The task is to find the biaxial strain in the (111) plane giving AlAs (zinc blende) a lattice thermal conductivity at 300 K of 88.1 W/(m K), to within 0.3 W/(m K). Runs are done with PET-MAD-S 1.6 in UPET. The available settings are limited to -0.8, 0, +0.8 and +1.6 %.

Starting at 0 % gives 90.2 W/(m K). The value is too high, but a single run cannot tell which way to move. At +0.8 % we get 87.9 W/(m K). That lies within tolerance of the target of 88.1 W/(m K). The search ends after two runs. Between the runs, linear interpolation places exactly 88.1 W/(m K) at about +0.730 %.